Our task is to find, among 11 crystals that contain fluorine, a crystal with a mean nearest-neighbour distance of 2.122 Å, within 0.020 Å. Each candidate is calculated in turn with PET-MAD-S 1.6+D3(BJ), using UPET 0.3.1.

As a guide, the following table gives the known mean atomic mass of each candidate.

```
candidate,structure,mean atomic mass (u)
LiAgSb2F12,R-3m,37
GeF4,C2/c,30
Na2LiF3,Immm,18
Cs2GeF6,Fm-3m,50
Sc2In2As3F3,C2,60
NaBrF,I4/mmm,41
MgZnF4,I4_1md,28
BiF3,Fm-3m,66
Cs2GeF6,P-3m1,50
BiF3,P6_3/mmc,66
CaF2,rutile,26
```

Within crystals that contain fluorine, earlier results show that a larger mean nearest-neighbour distance is mostly found together with a higher mean atomic mass, and we let this guide the choice.

1. The first candidate is Sc2In2As3F3, and the calculation gives a mean nearest-neighbour distance of 2.305 Å.
2. Since the result is too high, Cs2GeF6 (Fm-3m) comes next. Its mean atomic mass of 50 u is lower. The calculation gives 2.112 Å.

The result lies close enough to the target of 2.122 Å, and this crystal is therefore the one sought.